Using PBEsol in Quantum ESPRESSO 7.5, we search for the share of Si replaced by Al that gives Si5GeSn2 (Cm) a lattice parameter a of 8.1290 Å, within 0.0100 Å. At settings other than 0, 5, 10 and 20 %, no runs could be done.

Starting at 5 % gives a value of 8.0957 Å. This is too low, and one run does not show which way to go, so a second run is made at 10 %. It gives 8.1280 Å. This is within the tolerance, so the search ended after two runs.